Which of 17 crystals that contain aluminium has a maximum atomic spin moment of 2.93 μB, within 0.20 μB? The maximum atomic spin moment is determined for one candidate at a time with VASP 6.6.1 using PBE+U. As a starting point, the volume per atom of every candidate is available from earlier calculations, and these values are given in the following table.

| candidate | volume per atom (Å³) |
|---|---|
| Gd3Al2Ge2 (Cmcm) | 23.1 |
| Sr2CrAlO5 (Ima2) | 13.3 |
| Ba3VAlO6 (C2/c) | 15.8 |
| GdHf2Al2 (P4_2/mnm) | 21.6 |
| Eu2Zn5Al (Cmcm) | 21.8 |
| Eu4ZrAl15 (R-3m) | 20.2 |
| Eu3Al2Ge4O14 (P321) | 13.2 |
| Eu3Al4Pt4 (Cmcm) | 22.2 |
| GdMn4Al4In4 (I4/mmm) | 17.8 |
| LiAl3Fe2O8 (R3m) | 9.8 |
| EuAl6InCu5 (Imm2) | 16.0 |
| Gd12AlGaCo4 (Immm) | 25.6 |
| CrAlO3 (R3c) | 9.5 |
| AlGaFeO4 (Imma) | 10.4 |
| VAl2F9 (Cmcm) | 13.8 |
| Gd3AlP3 (Cmce) | 22.3 |
| Mg3AlFeO6 (R3m) | 11.1 |

The choice of candidates was guided by earlier results for crystals that contain aluminium, in which a larger volume per atom is mostly accompanied by a larger maximum atomic spin moment.

Calculated first, AlGaFeO4 has a maximum atomic spin moment of 3.73 μB. Because the last value is too high, CrAlO3 is chosen next for its smaller volume per atom of 9.5 Å³, yielding 3.02 μB. This crystal is therefore the one that was sought, and the search ended there.